## The biaxial strain in the (001) plane at which TiO2 (Pbca) reaches the wanted strain normal to the plane

In this part we want to find the biaxial strain in the (001) plane at which the strain normal to the plane of TiO2 (Pbca) reaches -1.73 %, within 0.20 %. To answer this we ran calculations with CHGNet 0.3.0 in the chgnet package. Only the settings -1.5, -0.75, +0.75 and +1.5 % were possible for the runs.

We started at +0.75 % and got -0.91 %. Our current value is too high. From physics we expect that a crystal that is stretched in a plane usually gets thinner across it. Following that, we chose +1.5 %, and it gave -1.77 %. That is within the tolerance, so the search stops here.